Finding the strain along [100] under uniaxial stress at which MnCoNi2 (Pmmm) reaches a target uniaxial stress

For MnCoNi2 (Pmmm), the strain along [100] under uniaxial stress is varied until the uniaxial stress comes to 0.5 GPa, within 0.1 GPa. The calculations use SevenNet-0 in SevenNet 0.13.0. Only the settings -1, -0.5, +0.5 and +1 % are available for runs.

Run 1, at -1 %: -1.0 GPa. The result so far is too low, and more stretching needs more tensile stress. This points to -0.5 %. Result: -0.6 GPa. A linear estimate from the last two runs puts the target near +0.88 %. The next run is at +1 %, the closest setting available, and gives 1.1 GPa. The last two results, joined by a straight line, reach the target at about +0.47 %. At +0.5 %, the nearest available setting, the result is 0.5 GPa. This matches the target within tolerance. Four runs in total.